Of 11 crystals that contain carbon, we looked for one with a Young's modulus of 403.00 GPa to within 10.00 GPa, calculating the Young's modulus with PET-OMat-S in UPET for one candidate at a time. The table below lists the formation energy of each candidate from earlier calculations.

```
candidate         formation energy (eV/atom)
Si6SnC (Cm)                           0.2067
Lu2FeCoC2 (Pmmm)                     -0.3533
VGaC2 (P3m1)                          0.3969
TaNbSiC (R3m)                        -0.4090
Ta4CN (P-3)                          -0.7857
TiVCr4C4 (C2/m)                      -0.3044
Si7C (Amm2)                           0.1946
Al2TeC (R3m)                          0.0255
NbCr2RuC2 (P4mm)                      0.0905
Hf2VC3 (P2_1/m)                      -0.7489
HfV3C4 (C2/m)                        -0.5336
```

Earlier results for crystals that contain carbon showed that those with a higher formation energy mostly had a lower Young's modulus, and this guided the choice.

For the first candidate, Hf2VC3, the Young's modulus came out as 415.23 GPa. To bring the value down, we picked HfV3C4, with a higher formation energy of -0.5336 eV/atom, and obtained 404.42 GPa. That matched the target of 403.00 GPa, so the search stopped after two runs.